At which biaxial strain in the (0001) plane does the volume per atom of Pb6As3P (R-3m) reach 32.526 Å³, within 0.020 Å³? I answer this with PBEsol calculations in the unnamed plane-wave code. I can only run the calculations at 0, +0.5, +1 and +1.5 %, so the answer must be picked from these settings.

Starting at +1 %, I obtain 32.411 Å³.

The value so far is too low. Since stretching a crystal usually gives it more volume, I know which side to search on, and I try +1.5 % next. It gives 32.526 Å³.

This meets the target of 32.526 Å³ within the tolerance, and the search stops.